### Finding the biaxial strain in the (111) plane that gives BN (zinc blende) a target in-plane stress

The goal is an in-plane stress of -10.768 GPa, within 1.000 GPa, for BN (zinc blende), and the setting we vary is the biaxial strain in the (111) plane. All runs use PBEsol in VASP. Runs are only possible at the following settings: -1, -0.5, +0.5 and +1 %.

The first run, at -0.5 %, gives -5.457 GPa.

Our current value is too high. Physics points the way here: more stretching needs more tensile stress. Following that, we moved to -1 % and obtained -11.159 GPa.

With that, the result sits within the tolerance of the target, and the search closes after two runs.